For NaInSe2 (R-3m), at which biaxial strain in the (0001) plane does the Debye temperature come to 265.68 K within 0.80 K? This is settled by PBEsol calculations in Quantum ESPRESSO 7.5. For reference, the available settings are -3.6, -2.4, -1.2 and 0 %, and no others.

First run at 0 %: 254.64 K.

As the opening run used the end-most setting and the result was too low, the search can only go one way from here. -2.4 % gave 265.96 K.

That is within the tolerance of the target, so the search stops here after two runs.